One at a time, candidates from 10 crystals of space group Pmn2_1 are calculated with PBE in VASP 6.6.1, until one shows a maximum zone-centre phonon frequency without LO shift of 976 cm⁻¹ within 30 cm⁻¹.

For each candidate, the volume per atom is already known from earlier calculations:

| candidate | volume per atom (Å³) |
|---|---|
| HfWO5 | 14.527 |
| NbVO5 | 13.501 |
| RuAsP | 15.912 |
| NiIrSi2 | 13.538 |
| GaInP2 | 23.519 |
| Mo2AsP | 15.533 |
| In2PCl | 26.097 |
| Zn2SeS | 21.828 |
| FeSbAs | 17.695 |
| NiRuSi2 | 13.003 |

In earlier results for crystals of space group Pmn2_1, volume per atom and maximum zone-centre phonon frequency without LO shift have mostly moved in opposite directions, a larger volume per atom going with a lower maximum zone-centre phonon frequency without LO shift. This helps decide which candidate to try. The first candidate is In2PCl, with a maximum zone-centre phonon frequency without LO shift of 272 cm⁻¹. Too low, so NbVO5 is tried next, with a smaller volume per atom of 13.501 Å³. Its result is 974 cm⁻¹. Since the value is within the tolerance, this crystal is the answer, and no further crystals need to be checked.